Selecting from films that contain magnesium by ionisation energy

Which of 11 films that contain magnesium has an ionisation energy of 4.82 eV, within 0.10 eV? We calculate the ionisation energy with r2SCAN in the unnamed plane-wave code, one candidate at a time.

Each candidate already has a calculated band gap. The values are these:

```
candidate          crystal structure                   film  band gap (eV)
MgHfIn2O6(11-20)               P-3m1                  7.0 Å            2.3
MgZn2P2(11-20)                 P-3m1                  7.8 Å            1.4
Mg2CdHgTe4(11-20)               P3m1                  4.6 Å            2.6
Mg4VO5(001)                     I4/m                  6.4 Å            0.4
Mg2SeS(11-20)                      –  8 Å, S at the surface            3.7
MgZn2N2(10-11)                 P-3m1                  7.7 Å            0.7
MgCdSe2(11-20)                   R3m                  4.3 Å            2.9
MgAg2GeTe4(100)                I-42m                  6.3 Å            1.7
Sr2MgSb2(010)                 Cmc2_1                  8.8 Å            1.2
Mg2TaN3(010)                    C2/m                  9.2 Å            0.9
MgVO3(110)                      Cmcm                 14.0 Å            1.4
```

Earlier results for films that contain magnesium show a trend: the band gaps and ionisation energies mostly rise together. This trend steers the choice of the next candidate.

1. The candidate Mg4VO5(001) goes first and gives 1.90 eV.
2. The value is too low. Next comes Mg2CdHgTe4(11-20), with a larger band gap of 2.6 eV, and it gives 5.80 eV.
3. From a straight line through the last two points, the target falls at a band gap of about 2.0 eV. We take MgHfIn2O6(11-20) (2.3 eV), the nearest one left, and get 6.05 eV.
4. For MgHfIn2O6(11-20), the value moves the wrong way. The band gap alone does not settle the outcome. Since the value is too high, we choose MgZn2P2(11-20), whose band gap is smaller at 1.4 eV. Its result is 4.82 eV.

This is the crystal sought. The search takes four runs in all.